Which biaxial strain in the (100) plane gives SnO2 (rutile) the desired minimum optical phonon frequency

The goal is a minimum optical phonon frequency of 64.7 cm⁻¹ for SnO2 (rutile), within 0.8 cm⁻¹. We vary the biaxial strain in the (100) plane and calculate with PBEsol in SIESTA 5.4.2. Calculations are available only at -0.75, 0, +0.75 and +1.5 %.

We start at 0 %. This gives 67.6 cm⁻¹. This is too high. One run does not show which way to go. A second run at −0.75 % gives 64.2 cm⁻¹. This is within the tolerance of the target, so the search stops.